We looked for the biaxial strain in the (100) plane at which the volume per atom of NbAlB4 (Pmmm) comes to 8.698 Å³, give or take 0.030 Å³. All runs were done with PBE in VASP. Keep in mind that results exist only at -1.2, 0, +1.2 and +2.4 %.

The search begins at 0 %, with a result of 8.866 Å³.

The value so far is too high. Since stretching a crystal usually gives it more volume, the next setting to try is -1.2 %, which gives 8.693 Å³. That is within the tolerance, so the search stops here.